This entry documents a search for the biaxial strain in the (100) plane at which Al3GaSb3As (Cm) attains a density of 4.59 g/cm³ (tolerance 0.01 g/cm³), using LDA in SIESTA 5.4.2. The search is restricted to the computed settings, namely -2, -1, 0, +1 and +2 %.

The first run, at 0 %, gives 4.53 g/cm³. As stretching a crystal usually lowers its density, and the value obtained so far was too low, the search continued with -1 %. The result was 4.60 g/cm³. As the result falls within the tolerance, the search is complete.